At which biaxial strain in the (001) plane does the volume per atom of Ca2MgP2H4O10 (P-1) reach 9.82 Å³, within 0.03 Å³? To answer this, we ran PBEsol calculations in VASP. Keep in mind that results exist only at -2, -1, 0, +1 and +2 %.

At 0 %, the first result is 9.68 Å³. The value so far is too low. Since stretching a crystal usually gives it more volume, the next setting to try is +1 %, which gives 9.82 Å³. That is within the tolerance, so the search stops here.